Searching crystals of three elements for a chosen effective electron mass

Here the question is which of 11 crystals of three elements reaches an effective electron mass of 0.570 mₑ, within 0.010 mₑ. The candidates are calculated with PW91 in FLEUR, one at a time. Before these calculations, the structures had been relaxed with another method, r2SCAN.

The table below lists the band gap of each candidate, taken from earlier calculations.

```json
[
  {"candidate": "PbClF", "structure": "P4/nmm", "band gap (eV)": 3.442},
  {"candidate": "GeClF", "structure": "P4/nmm", "band gap (eV)": 2.506},
  {"candidate": "BaSrO4", "structure": "P4/mmm", "band gap (eV)": 2.590},
  {"candidate": "SrClF", "structure": "P4/nmm", "band gap (eV)": 5.931},
  {"candidate": "CsPbBr3", "structure": "cubic perovskite", "band gap (eV)": 1.675},
  {"candidate": "CaZrO3", "structure": "cubic perovskite", "band gap (eV)": 3.342},
  {"candidate": "Na3LiH4", "structure": "Pm-3m", "band gap (eV)": 3.606},
  {"candidate": "MgZrO3", "structure": "cubic perovskite", "band gap (eV)": 0.804},
  {"candidate": "SrZrO3", "structure": "cubic perovskite", "band gap (eV)": 3.360},
  {"candidate": "BaClF", "structure": "P4/nmm", "band gap (eV)": 5.436},
  {"candidate": "Sc5In2N7", "structure": "C2/m", "band gap (eV)": 0.916}
]
```

Earlier results for crystals of three elements show that those with a larger band gap mostly have a larger effective electron mass, and this guides the choice of candidates. For the first candidate, PbClF, the effective electron mass is 0.442 mₑ. Below the target: a larger band gap is needed, and BaClF, at 5.436 eV, gives 0.571 mₑ. With this result the search ends: this crystal is the one that was looked for.